Among 11 crystals of three elements, we look for a bulk modulus of 53.43 GPa within 5.00 GPa. Candidates are run one after another, with rev-vdW-DF2 in CP2K. Here is the mean nearest-neighbour distance of each candidate, taken from earlier calculations.

```
candidate         structure  mean nearest-neighbour distance (Å)
LiGaS2                I-42d                                2.337
HfMoS4                P-6m2                                2.482
CdHg4S5               I-4m2                                2.584
SrHfO3     cubic perovskite                                2.225
Pb4TeS3               Pm-3m                                3.109
CdBi4Te7              P-3m1                                3.120
Ti2Se3S                P3m1                                2.534
B3AsP2                 Imm2                                1.979
TiSiC2                P-6m2                                1.914
TiSeS                 P-3m1                                2.511
Ta3InC                Pm-3m                                2.345
```

Earlier results for crystals of three elements show that a larger mean nearest-neighbour distance mostly goes with a lower bulk modulus. This guides the choice. For Ti2Se3S, the first candidate, the bulk modulus is 41.37 GPa. This is too low, so we pick a crystal with a smaller mean nearest-neighbour distance: HfMoS4, at 2.482 Å. It gives 56.09 GPa. This is the crystal we wanted. We stop here.